The question addressed by these vdW-DF-cx calculations in SIESTA is at which thickness of a hydrogen-capped film with (100) faces the band gap of SiGe (Pmma) equals 1.65 eV, within a tolerance of 0.05 eV. Structural relaxation was carried out in advance with PBE, and the values were calculated for those structures. Runs can be performed at 4, 5.9, 7.9 and 9.9 Å, and at no settings in between.

The search begins at 9.9 Å, with a result of 1.14 eV.

The opening run sat at one end of the available settings, and the value it produced was too low. The remaining candidates all lie on one side, so 5.9 Å comes next. Its result is 1.65 eV.

That value is close enough to the target of 1.65 eV, and no further runs are needed.